Calculations with HSE06 in the unnamed code were run on one candidate at a time to find which of 11 crystals of four elements had a band gap of 1.06 eV, within 0.10 eV. Structural relaxation had been done earlier with r2SCAN, and those structures were used as input. For each candidate, the mean atomic mass was known beforehand:

```
candidate   structure  mean atomic mass (u)
HfNbV2N4         P3m1                  53.7
Al3SbAsP         Imm2                  51.4
TiTaSi2C4        P3m1                  41.6
TaNbSb2O10         Pm                  48.4
B3SbAsP          P3m1                  43.3
NbWSi2Ge2        Cmmm                  79.7
ZrHf2VN4         P3m1                  69.4
KLaZr2O6         Pmm2                  45.6
In4SbAs2P         R3m                  95.2
SiGeSn2O8       I-4m2                  38.8
Sc4InBN6         P3m1                  32.5
```

Earlier results for crystals of four elements showed that those with a higher mean atomic mass mostly had a smaller band gap. This guided the choice of candidates. The first candidate was Sc4InBN6, with a band gap of 1.73 eV. Being too high, the value called for a crystal with a higher mean atomic mass. SiGeSn2O8, at 38.8 u, was chosen and gave 3.61 eV. Against the rule of thumb, the value for SiGeSn2O8 lay further from the target, so mean atomic mass was not all that counted. More candidates followed. Since the last result exceeded the target, ZrHf2VN4 was tried next, as its mean atomic mass of 69.4 u was higher. It gave 0.00 eV. The last two results, joined by a straight line, suggested a mean atomic mass of about 60.4 u. The next run was therefore for HfNbV2N4, at 53.7 u, and gave 0.00 eV. The result was below the target, so the next candidate had a lower mean atomic mass. This was B3SbAsP (43.3 u), which gave 1.06 eV. This crystal was within the tolerance of the target, and the search ended after five runs.